**The longitudinal speed of sound of Na2O (antifluorite) as a function of share of O replaced by Se**

This section follows a search for the share of O replaced by Se at which the longitudinal speed of sound of Na2O (antifluorite) equals 4.152 km/s within 0.008 km/s, using PBEsol in Quantum ESPRESSO. The calculations can only be run at the following settings: 0, 25, 75 and 100 %.

The search begins at 0 %, where the value is 6.136 km/s. Since the first run, made at the end of the range, gave a value that was too high, every setting that could lower it lies on the same side. We take 25 % next and find 5.060 km/s. The last step went the right way but not far enough, so the next run is at 75 %, further on. It gives 4.152 km/s. This agrees with the target within the tolerance, which concludes the search.

The following table summarises the runs made, keeping the order in which they were done.

```json
[
  {"share replaced (%)": 0, "longitudinal speed of sound (km/s)": 6.136},
  {"share replaced (%)": 25, "longitudinal speed of sound (km/s)": 5.060},
  {"share replaced (%)": 75, "longitudinal speed of sound (km/s)": 4.152}
]
```